# Biaxial strain in the (10-10) plane as a means to set the volume per atom of GaInO3 (R32)

The aim here is to find the biaxial strain in the (10-10) plane that gives GaInO3 (R32) a volume per atom of 11.542 Å³, within 0.010 Å³. All runs use CHGNet 0.3.0, in the chgnet package. Runs are available only at -2.25, -1.5, -0.75 and 0 %.

The first run, at 0 %, gives 11.616 Å³. The next run uses -0.75 % and gives 11.536 Å³. This choice follows from the last result, which was too high, and from the fact that stretching a crystal usually gives it more volume. With this, the target is reached. Two runs were needed in total.